We have 9 crystals that contain sulfur and want the one whose maximum zone-centre phonon frequency without LO shift is 332.71 cm⁻¹, give or take 4.00 cm⁻¹. Using PBEsol+D3(BJ) in SIESTA, we compute the maximum zone-centre phonon frequency without LO shift candidate by candidate. For reference, these are the mean nearest-neighbour distances of the candidates from earlier calculations.

| candidate | structure | mean nearest-neighbour distance (Å) |
|---|---|---|
| GaHgSbS | R3m | 2.45 |
| Zn2HgSeS2 | Cm | 2.34 |
| Ag4SO | P-43m | 2.07 |
| Hg2SeS | P3m1 | 2.56 |
| GaCuTeS | R3m | 2.34 |
| Cs4SeS4 | P-43m | 2.88 |
| Cd3HgSe2S2 | Pmm2 | 2.54 |
| Mg2TeS | P6_3mc | 2.52 |
| MgHg3Se2S2 | R3m | 2.55 |

Earlier results give a guide for crystals that contain sulfur: when the mean nearest-neighbour distance is larger, the maximum zone-centre phonon frequency without LO shift is mostly lower.

The first candidate is Cd3HgSe2S2, and its maximum zone-centre phonon frequency without LO shift comes out as 291.05 cm⁻¹. The value is too low. Going to a smaller mean nearest-neighbour distance, the next candidate is GaHgSbS at 2.45 Å, giving 332.13 cm⁻¹. This is the crystal we were looking for, found after two runs.